A target ionisation energy sought within films that contain gallium

Which of 9 films that contain gallium has an ionisation energy of 5.9 eV, to within 0.1 eV? Candidates are calculated one after another with PBEsol in the unnamed code.

The table below shows the band gap of each candidate, as obtained in earlier calculations.

```
candidate	crystal structure	film	band gap (eV)
Ga2HgSe2(010)	C2/m	9.3 Å	0.833
GaInAs2(11-20)	R3m	8.3 Å	1.025
Sc2GaInN4(010)	P2_1/m	7.9 Å	0.704
Al5GaN6(10-10)	–	9 Å, Al at the surface	2.822
AlGa4P5(11-20)	R3m	7.7 Å	1.148
Ga5As3P2(11-20)	R3m	7.9 Å	0.981
Al2GaAsP2(010)	Imm2	7.8 Å	1.083
Al2Ga3As5(11-20)	R3m	6.0 Å	0.163
AlGa3P2N2(010)	Cm	3.5 Å	2.450
```

In earlier results for films that contain gallium, those with a larger band gap have, for the most part, a higher ionisation energy. The selection of candidates takes this into account.

1. The initial calculation, for AlGa4P5(11-20), returns 5.5 eV.
2. With the value too low, AlGa3P2N2(010) is chosen next for its larger band gap of 2.450 eV. The calculation returns 5.8 eV.

With this result inside the tolerance, the crystal sought has been found after two runs.